The question is at which share of Sn replaced by Si the extinction coefficient at 589 nm of Ca3SnO (Pm-3m) reaches 1.09, within 0.01. This is answered by calculations with r2SCAN (shifted to the PBE0 gap) in VASP. Only a fixed set of settings can be used for the runs, namely 0, 25, 50, 75 and 100 %.

At 100 %, a value of 1.04 is obtained.

75 % was taken next, giving 1.09. This follows because the first run, made at an extreme setting, was too low, so only settings on one side were left.

With this, the tolerance is satisfied and the search was stopped.